## Solution: choosing the biaxial strain in the (110) plane that gives BaS (rock salt) its wanted density

Question: which biaxial strain in the (110) plane gives BaS (rock salt) a density of 4.57 g/cm³, within 0.01 g/cm³? It is answered by runs with PBEsol in VASP. Runs can be done only at -2.4, -1.6, -0.8 and 0 %.

Starting at 0 %, the result is 4.43 g/cm³. The value so far is too low. Since stretching a crystal usually lowers its density, the next setting is −1.6 %, which gives 4.52 g/cm³. Next comes −2.4 %, the available setting nearest to −2.49 %, where a straight line through the last two runs reaches the target. It gives 4.57 g/cm³. The search therefore ends here, after three runs, with a result close enough to 4.57 g/cm³.